The question for La2O3 (P-3m1) is at which strain along [11-20] under uniaxial stress its volume per atom reaches 16.57 Å³, within 0.01 Å³. We answer it with MACE-MPA-0 calculations in MACE. The calculations can be done at 0, +1, +2 and +3 % and at no other settings.

The search begins at +3 %, with a result of 16.62 Å³. Our current value was too high. Physics helps here: stretching a crystal usually gives it more volume. That fixes the side of the next setting, +2 %, and the run there gave 16.57 Å³. That result falls inside the tolerance, and the search ends after two runs.